Searching crystals of three elements for a target cohesive energy

The target is a cohesive energy of 3.0 eV/atom, with a tolerance of 0.1 eV/atom. We compute candidates from 9 crystals of three elements one after the other, using r2SCAN+rVV10 in the unnamed plane-wave code. We start from the mean atomic mass, which is known for all candidates:

<table>
<tr><th>candidate</th><th>structure</th><th>mean atomic mass (u)</th></tr>
<tr><td>HfSiO4</td><td>I4_1/amd</td><td>45.1</td></tr>
<tr><td>WSeS</td><td>P-3m1</td><td>98.3</td></tr>
<tr><td>LiInTe2</td><td>chalcopyrite</td><td>94.2</td></tr>
<tr><td>ScOF</td><td>P2_1/c</td><td>26.7</td></tr>
<tr><td>Ge2Sb2Te5</td><td>Cm</td><td>114.1</td></tr>
<tr><td>MoSeS</td><td>P-3m1</td><td>69.0</td></tr>
<tr><td>TiSeS</td><td>P3m1</td><td>53.0</td></tr>
<tr><td>SnSeS</td><td>P3m1</td><td>76.6</td></tr>
<tr><td>ZnSnN2</td><td>Pna2_1</td><td>53.0</td></tr>
</table>

Among crystals of three elements, a higher mean atomic mass has mostly gone together with a lower cohesive energy in earlier results, and the search makes use of this. The search opens with ScOF. Its cohesive energy is 6.8 eV/atom. The result lies above the target. We move to a higher mean atomic mass and choose LiInTe2 (94.2 u), which yields 3.1 eV/atom. With its value inside the tolerance around the target of 3.0 eV/atom, this crystal completes the search after two runs.